## Search over share of Y replaced by Ti for a wanted mean nearest-neighbour distance of YN (rock salt)

This workflow looks for the share of Y replaced by Ti that brings the mean nearest-neighbour distance of YN (rock salt) to 2.30 Å, allowing a deviation of 0.02 Å, and answers the question with PBE calculations in Quantum ESPRESSO 7.5. Runs are possible only at the following settings: 0, 25, 50, 75 and 100 %.

Starting at 25 %, the workflow obtains 2.38 Å. The value lies above the target. Since one run alone does not reveal the direction, a second run is made at 50 %, which gives 2.29 Å. Since the result falls inside the tolerance, the search is complete after two runs. The runs, when interpolated, put the setting for exactly 2.30 Å at roughly 47.2 %.